The aim was to find the pressure at which the lattice parameter a of CuBr (Pa-3) reached 6.5936 Å, within 0.0090 Å. This was determined by calculations with PET-OMAD-S in UPET. No settings other than 0, 2, 4 and 6 GPa could be used for the runs.

A first calculation was carried out at 0 GPa and gave 6.7663 Å. The current value was too high, and because pressure usually shortens the lattice parameters, the search turned to the side this implied. At 2 GPa the result was 6.7005 Å.

The last two results, joined by a straight line, pointed to roughly 5.2 GPa. Since 6 GPa was the nearest available setting, the run was made there, giving 6.5936 Å. This value satisfied the tolerance set for the target, and the search finished after three runs in total.